Volume per atom of Ge3Sn3N8 (P-6) as a function of biaxial strain in the (0001) plane

The volume per atom of Ge3Sn3N8 (P-6) was to be brought to 14.6 Å³, within 0.1 Å³, by choice of the biaxial strain in the (0001) plane. The runs used PET-MAD-S 1.6 in UPET. No runs were possible between or beyond the listed settings, which were 0, +1, +2 and +3 %.

The first run, at 0 %, gave 14.3 Å³. The value so far was too low. Since stretching a crystal usually gives it more volume, the next run used +1 %, which gave 14.6 Å³. The result fell within the tolerance, and no further runs were needed.